Using rev-vdW-DF2 in VASP, we vary the biaxial strain in the (010) plane for BN (Fmm2) until its strain normal to the plane comes to -0.330 %, within 0.030 %. Only the settings -3, -1.5, +1.5 and +3 % are available for runs.

At +1.5 %, the first result is 0.104 %. We are above the target and cannot yet tell which way to move, so we run at -1.5 %. The result is -0.144 %. From the last two runs, a linear estimate places the target at about -3.8 %. At -3 %, the nearest available setting, we obtain -0.324 %. That is close enough to the target of -0.330 %, and the search stops.